At which share of Se replaced by Te does the Grüneisen parameter of CdSe (wurtzite) come to 0.40, within 0.01? We answer this with calculations using PBEsol in VASP. Runs are possible only at 0, 25, 50, 75 and 100 %, and the search therefore stays within this set.

At 50 %, the first calculation yields 0.36.

The result falls short of the target. We test 100 % to learn which way the value moves and get 0.42.

Drawing a straight line through the last two results, we expect the target at about 83 %. The run at 75 %, the nearest setting, yields 0.37.

Between the adjacent settings 75 % and 100 % the result passes the target of 0.40, but neither value is close enough. The best available is 100 %, which gives 0.42. A linear estimate puts the target at about 90 %.